Task: determine the biaxial strain in the (0001) plane for which the density of MoSe2 (P6_3/mmc) equals 6.81 g/cm³ to within 0.03 g/cm³, using PBE+D3(BJ) calculations in GPAW 26.7.0. The runs are restricted to 0, +1.2, +2.4 and +3.6 %, and no other settings are available.

The first run, at 0 %, gives 7.14 g/cm³. At present the value is too high. It is known that stretching a crystal usually lowers its density, so the search moves to +1.2 %. This gives 7.01 g/cm³. Linearly, the target would lie at about +3.0 %. The closest setting available is +3.6 %. It gives 6.75 g/cm³. With the target between the values at +1.2 % and +3.6 %, we take +2.4 % and find 6.88 g/cm³. The search ends without a match. Settings +2.4 % and +3.6 % sit next to each other and bracket 6.81 g/cm³, but both miss the tolerance. Of the two, +3.6 % comes closest with 6.75 g/cm³. Interpolating linearly gives an estimate of about +3.0 % for the target.